The task is to find which of 12 crystals of space group F-43m has an elastic constant C12 of 139 GPa, within 5 GPa. The elastic constant C12 is calculated for one candidate at a time with PBEsol in VASP.

Values of volume per atom for the candidates, as obtained in earlier calculations, are collected below.

| candidate | volume per atom (Å³) |
|---|---|
| Na2AuSn | 20.963 |
| BaTaSbO6 | 13.929 |
| MgGa4CdO8 | 11.009 |
| LiGaAuPt | 14.893 |
| MgAl4CdO8 | 10.068 |
| Li2CdAg | 16.878 |
| MgIn4CdO8 | 13.408 |
| Na2InSn | 25.669 |
| LiMgPdSb | 16.938 |
| Li2InNi | 14.342 |
| MnCoRhGe | 12.501 |
| SiCO4 | 13.379 |

For crystals of space group F-43m, earlier results indicate that the elastic constant C12 is mostly lower where the volume per atom is larger. This trend is used to select the next candidate.

1. For the first candidate, Li2CdAg, the elastic constant C12 comes out as 47 GPa.
2. This is below the target, so a crystal with a smaller volume per atom is taken next: MgAl4CdO8, with a volume per atom of 10.068 Å³. It gives 158 GPa.
3. A straight line through the last two results places the target at a volume per atom of about 11.234 Å³. Of the remaining candidates, MgGa4CdO8 comes closest, at 11.009 Å³, and gives 149 GPa.
4. Joining the two latest results by a straight line gives a volume per atom of roughly 12.055 Å³ for the target. Among those left, MnCoRhGe, with 12.501 Å³, lies nearest. Its result is 186 GPa.
5. Contrary to expectation from the volume per atom, the result for MnCoRhGe is further from the target. The search proceeds with the remaining candidates. Since the value exceeds the target, the search moves to a larger volume per atom and takes LiGaAuPt (14.893 Å³). Its result is 140 GPa.

This lies within the tolerance, which identifies this crystal as the one sought.